To find a mean nearest-neighbour distance of 2.59 Å within 0.04 Å among 11 crystals of two elements, candidates are calculated one at a time with LDA in VASP. Each candidate's mean atomic mass, already known, is listed in the table.

| candidate | mean atomic mass (u) |
|---|---|
| GeSb (rock salt) | 97.2 |
| SnC (zinc blende) | 65.4 |
| CdSe (zinc blende) | 95.7 |
| YOs2 (P6_3/mmc) | 156.5 |
| FeO (rock salt) | 35.9 |
| CaHg (CsCl type) | 120.3 |
| BaAs2 (P6/mmm) | 95.7 |
| AlAs (NiAs type) | 51.0 |
| PtSn2 (fluorite) | 144.2 |
| TaO2 (P6_3/mmc) | 71.0 |
| SiSn (CsCl type) | 73.4 |

The choice uses the trend found earlier for crystals of two elements: a higher mean atomic mass mostly comes with a larger mean nearest-neighbour distance.

1. The first candidate, PtSn2, gives 2.78 Å.
2. The value exceeds the target, so GeSb, with a lower mean atomic mass of 97.2 u, comes next and gives 2.85 Å.
3. Contrary to the rule of thumb, the result moved away from the target with GeSb. Factors other than the mean atomic mass play a role, and we go on. A lower mean atomic mass should lower the result, so SiSn (73.4 u) is calculated next, giving 2.97 Å.
4. The result for SiSn moved away from the target, against the rule of thumb, so the mean atomic mass is not all that counts. The search continues. Being too high, the result calls for a lower mean atomic mass. AlAs, with 51.0 u, gives 2.61 Å.

This crystal matches the target of 2.59 Å within tolerance and is the one sought, found after four runs.